# Search among crystals of space group Cm for a given maximum zone-centre phonon frequency without LO shift

We seek, among 10 crystals of space group Cm, one whose maximum zone-centre phonon frequency without LO shift is 612.1 cm⁻¹ within 20.0 cm⁻¹, calculating the maximum zone-centre phonon frequency without LO shift of one candidate at a time with MACE-MPA-0 in MACE.

Mean nearest-neighbour distance of the candidates, from earlier calculations:

```json
[
  {"candidate": "Y2ZrHfO7", "mean nearest-neighbour distance (Å)": 2.08},
  {"candidate": "Si5SnPbC5", "mean nearest-neighbour distance (Å)": 1.98},
  {"candidate": "MgHgS2", "mean nearest-neighbour distance (Å)": 2.50},
  {"candidate": "Mg2Zn3CdO6", "mean nearest-neighbour distance (Å)": 2.01},
  {"candidate": "La3AlO6", "mean nearest-neighbour distance (Å)": 2.10},
  {"candidate": "Zr2HfSi2GeN8", "mean nearest-neighbour distance (Å)": 1.85},
  {"candidate": "FePtB", "mean nearest-neighbour distance (Å)": 2.07},
  {"candidate": "Al5NiCu2Ag2", "mean nearest-neighbour distance (Å)": 2.48},
  {"candidate": "ZnHg3Se2S2", "mean nearest-neighbour distance (Å)": 2.51},
  {"candidate": "Co3RuSi2Ge2", "mean nearest-neighbour distance (Å)": 2.37}
]
```

In earlier results for crystals of space group Cm, the maximum zone-centre phonon frequency without LO shift is mostly lower where the mean nearest-neighbour distance is larger. This is used to select among the candidates.

1. Starting with ZnHg3Se2S2, the maximum zone-centre phonon frequency without LO shift comes out as 254.0 cm⁻¹.
2. Too low, so a crystal with a smaller mean nearest-neighbour distance is next: La3AlO6, with mean nearest-neighbour distance 2.10 Å. It gives 658.3 cm⁻¹.
3. Since the last result is too high, the next candidate has a larger mean nearest-neighbour distance: Co3RuSi2Ge2, at 2.37 Å, giving 392.5 cm⁻¹.

No crystal found. The mean nearest-neighbour distance sought lies between 2.10 Å and 2.37 Å, as follows from the results so far and the rule guiding the search. None of the remaining untried candidates has a mean nearest-neighbour distance there. Closest value: 658.3 cm⁻¹, for La3AlO6.